Biaxial strain in the (0001) plane and the minimum direct gap of Mg3Sb2 (P-3m1)

At which biaxial strain in the (0001) plane does the minimum direct gap of Mg3Sb2 (P-3m1) reach 2.027 eV, within 0.020 eV? We answer this with HSEsol calculations in the unnamed plane-wave code. All calculations start from structures relaxed with r2SCAN. Runs are restricted to -2.25, -1.5, -0.75 and 0 %, and no other settings can be requested.

A first run at 0 % yields 1.723 eV.

Since the first run already sat at the end of the range and fell short of the target, only settings on one side are left. Next is -1.5 %: 1.973 eV.

Not far enough yet. Going further, to -2.25 %, gives 2.035 eV.

With this result inside the tolerance, the search is complete.